### Which pressure gives H3C8NOF2 (P2_1/c) the density we want?

In this exercise, we look for the pressure at which H3C8NOF2 (P2_1/c) has a density of 2.004 g/cm³, to within 0.020 g/cm³. The calculations use rVV10 in the unnamed code. You can only run the calculation at the following settings: 0, 2, 4 and 6 GPa.

The calculation at 6 GPa comes out at 2.193 g/cm³. So far the value is too high. Since pressure raises the density, the next run uses 4 GPa, which gives 2.108 g/cm³.

Fitting a straight line through the last two runs gives about 1.6 GPa for the target. The next run is therefore at 2 GPa, the nearest available setting, and gives 2.000 g/cm³. This is within the tolerance, so the search ends here.